## Finding the biaxial strain in the (001) plane that gives Ba2Sb2O5 (P2_1/c) a chosen volume per atom

We want to find the biaxial strain in the (001) plane at which Ba2Sb2O5 (P2_1/c) has a volume per atom of 17.62 Å³, give or take 0.04 Å³. To get there we run r2SCAN calculations in VASP. Keep in mind that runs are possible only at -1, 0, +1 and +2 %, and at no other setting.

First we try 0 %. The result is 17.87 Å³.

The result is too high. It helps to recall that stretching a crystal usually gives it more volume. Following that, we try −1 %, which gives 17.63 Å³.

That is within the tolerance of the target, so the search ends here.